## Locating a target volume per atom for HgGeSe2 (Pmn2_1) by scanning the biaxial strain in the (001) plane

We determine the biaxial strain in the (001) plane at which the volume per atom of HgGeSe2 (Pmn2_1) reaches 23.121 Å³ within 0.080 Å³, using PBEsol calculations in VASP. We considered exclusively the values -2.4, -1.2, 0, +1.2 and +2.4 %.

The first run, at +1.2 %, gives 23.972 Å³.

The value so far is too high. Since stretching a crystal usually gives it more volume, the next run uses 0 % and gives 23.516 Å³.

Linear estimation from the last two points suggests about -1.0 %, so -1.2 % is run next, yielding 23.094 Å³.

The result agrees with the target of 23.121 Å³ within the tolerance, and the search is complete.